This search uses r2SCAN+D4 in VASP 6.6.1 to find out at which pressure the lattice parameter a of GaSb (zinc blende) comes to 6.04 Å, within 0.01 Å. For this, the options are 0, 2, 4, 6 and 8 GPa, with nothing outside that list.

First up is 0 GPa, giving 6.11 Å. The current value is too high. It is known that pressure usually shortens the lattice parameters, so 4 GPa is the sensible next setting. It gives 5.98 Å. By a linear estimate from the last two points, the target sits at about 2.2 GPa. The run at 2 GPa, the closest available, gives 6.04 Å. That is within tolerance of the target, so the search stops here after three runs.

The table below lists every run described above, in the order in which it was made.

```
pressure (GPa)  a (Å)
0                6.11
4                5.98
2                6.04
```